Here the task is to find, among 9 bismuth-doped crystals that contain tin, a crystal with a change in volume per atom of 0.337 %, within 0.080 %. The change in volume per atom is calculated in SevenNet 0.13.0 with SevenNet-l3i5, candidate by candidate. From earlier calculations, the distances to the site's neighbours of the candidates are as follows.

```
candidate   crystal structure                      defect  mean distance to neighbours (Å)
Si3Sn                   P-4m2  Bi-doped, cell of 32 atoms                           2.6986
Ge3Sn3N8                 R-3m  Bi-doped, cell of 28 atoms                           2.3059
Si3Ge3SnC                  Cm  Bi-doped, cell of 32 atoms                           2.5970
SiGe2Sn3N8               Imm2  Bi-doped, cell of 28 atoms                           2.3350
Si2Ge3Sn                I-4m2  Bi-doped, cell of 30 atoms                           2.7516
Nb3Sn                   Pm-3n  Bi-doped, cell of 32 atoms                           3.0179
Si5GeSnC5                P3m1  Bi-doped, cell of 48 atoms                           2.2551
Si4SnC5                  P3m1  Bi-doped, cell of 40 atoms                           2.2691
TiSn3SeS7                  Cm  Bi-doped, cell of 24 atoms                           2.7553
```

Earlier results for bismuth-doped crystals that contain tin show that those with a larger distance to the site's neighbours mostly have a smaller change in volume per atom. This relation guides the choice among the candidates.

1. The first candidate is Bi-doped TiSn3SeS7, whose change in volume per atom comes out as 2.096 %.
2. To bring the value down, a crystal with a larger distance to the site's neighbours is needed. Bi-doped Nb3Sn, with 3.0179 Å, gives 0.392 %.

With this result the search is complete after two runs, and this crystal is the one sought.